The task is set for KI (rock salt). At which biaxial strain in the plane normal to [111] does its volume per atom come to 45.1 Å³, within 0.1 Å³? Calculations with PBE in the unnamed code are used to answer this. No settings other than -2.5, -1.25, -0.42, 0 and +1.25 % can be used for the runs.

At 0 %, a first value of 46.3 Å³ is obtained. The present value is too high. The side to search is set by a known relation: stretching a crystal usually gives it more volume. Accordingly -0.42 % is used. It yields 46.1 Å³. A straight line through the last two runs reaches the target at about -2.52 %. The nearest available setting is -2.5 %. It gives 45.1 Å³. This is within the tolerance, and the search ends.

The runs are collected in the table below. They are given in the order in which they were carried out.

```
strain (%)  volume per atom (Å³)
0                           46.3
-0.42                       46.1
-2.5                        45.1
```